Matching a target elastic constant C11 within crystals that contain cadmium

Which of 11 crystals that contain cadmium has an elastic constant C11 of 114.40 GPa, within 3.00 GPa? I calculate the elastic constant C11 one candidate at a time with SevenNet-l3i5 in SevenNet. Known mean nearest-neighbour distances from earlier calculations, one per candidate:

\begin{tabular}{lrr}
\hline
candidate & structure & mean nearest-neighbour distance (Å) \\
\hline
MgZnCd2S4 & P3m1 & 2.4562 \\
LiDy4Cd2Fe & R-3m & 2.9042 \\
SrCd2F6 & P-3m1 & 2.3761 \\
CdHg2Te2Se & I-4m2 & 2.8092 \\
Cd2BiSbO6 & R3 & 2.1168 \\
Sr2CdSi2O7 & P-42\_1m & 1.8393 \\
Cd5Se4S & R3m & 2.6522 \\
Cs2CdF4 & I4/mmm & 2.4776 \\
CdAuSn2 & P-6m2 & 2.8817 \\
Cd2Sn2C3 & R3m & 2.2333 \\
Mn3ZnCd2Te6 & P312 & 2.9328 \\
\hline
\end{tabular}

Within crystals that contain cadmium, earlier results link a larger mean nearest-neighbour distance to a lower elastic constant C11 in most cases. I let this steer the search.

1. First, LiDy4Cd2Fe: 59.74 GPa.
2. Below the target, so the next candidate should have a smaller mean nearest-neighbour distance. MgZnCd2S4, at 2.4562 Å, gives 78.73 GPa.
3. Since the value falls short, I move to a smaller mean nearest-neighbour distance and choose Cd2BiSbO6 (2.1168 Å). The result is 188.01 GPa.
4. Drawing a straight line through the last two points, I expect the target at a mean nearest-neighbour distance of roughly 2.3454 Å. I pick SrCd2F6 (2.3761 Å) and get 114.39 GPa.

The result is close enough to 114.40 GPa. I take this crystal as the answer.